PBEsol calculations in SIESTA, one candidate at a time, are used to find which of 11 crystals of space group Cm has an effective electron mass of 0.528 mₑ to within 0.020 mₑ. Structures were relaxed beforehand with PBE. Earlier calculations give the band gap of each candidate:

| candidate | band gap (eV) |
|---|---|
| Al6Ga2P7N | 0.52 |
| Al3BN4 | 3.85 |
| Al3BP4 | 0.79 |
| AlInB4N6 | 2.92 |
| Lu4S5O | 1.68 |
| Cs4Sb3As3 | 0.40 |
| ScAlGaInO6 | 2.59 |
| GaInP2 | 0.73 |
| Ta2O5 | 2.89 |
| Al3BAs4 | 0.38 |
| LuAlGaInO6 | 1.93 |

For crystals of space group Cm, earlier results link band gap and effective electron mass: where the band gap is larger, the effective electron mass is mostly larger as well. This sets the order of the search. First candidate: GaInP2, effective electron mass 0.076 mₑ. To bring the value up, Lu4S5O is chosen for its larger band gap (1.68 eV). Result: 0.448 mₑ. From the last two results on a straight line, the target lies at about 1.88 eV in band gap. The run on LuAlGaInO6 (1.93 eV) gives 0.276 mₑ. LuAlGaInO6 went the wrong way despite its band gap, so the band gap alone does not decide. Continuing. To bring the value up, ScAlGaInO6 is chosen for its larger band gap (2.59 eV). Result: 0.324 mₑ. Too low. AlInB4N6, whose band gap is 2.92 eV, is larger in band gap and gives 0.517 mₑ. This crystal meets the target within the tolerance. The search stops here.